### Searching crystals that contain copper for a given band gap

We have 8 crystals that contain copper, and we want the one whose band gap comes to 1.354 eV, give or take 0.040 eV. Each candidate gets its own RPBE calculation in SIESTA 5.4.2. We took the structures as relaxed with r2SCAN and did not relax them again.

Here is the mean atomic mass of each candidate, known before the search starts.

| candidate | mean atomic mass (u) |
|---|---|
| CdCu2SiTe4 (I-42m) | 97.25 |
| RbCuO (I4/mmm) | 55.00 |
| CsCuO (I4/mmm) | 70.82 |
| KCuO (I4/mmm) | 39.55 |
| Cu2HgSiTe4 (I-42m) | 108.27 |
| NaCuO (I4/mmm) | 34.18 |
| CuSbTeSe (R3m) | 97.97 |
| Ga3Cu3Sn2 (P4mm) | 79.65 |

Among crystals that contain copper, earlier results show that a higher mean atomic mass mostly comes with a smaller band gap. This guides which candidate we try next.

Our first choice is CuSbTeSe, and we get 0.210 eV. With the value below the target, KCuO is tried next for its lower mean atomic mass of 39.55 u. The result is 1.327 eV. This result is close enough to 1.354 eV, which makes it the crystal we were after.